This memo describes a search for the biaxial strain in the (001) plane at which CoNiSiGe (P2_1) has a density of states near the Fermi level of 0.463 states/eV per atom, within 0.004 states/eV per atom. Each run is a calculation with PBE in GPAW. Only the settings -2, -1, 0, +1 and +2 % can be used for the calculations.

We start at −2 %, which gives 0.428 states/eV per atom. The starting setting sat at the edge of what is available, and the value it produced is too low. That leaves only settings on one side. Running −1 % next gives 0.450 states/eV per atom. A straight line through the last two runs reaches the target at about −0.4 %. The nearest available setting is 0 %, which gives 0.472 states/eV per atom. The target of 0.463 states/eV per atom falls between the results of neighbouring settings −1 % and 0 %. Neither of these is within the tolerance, and there is no setting in between, so the search stops here. The closer of the two is 0 %, with 0.472 states/eV per atom. On a straight line between the two results, 0.463 states/eV per atom would be reached at about −0.4 %.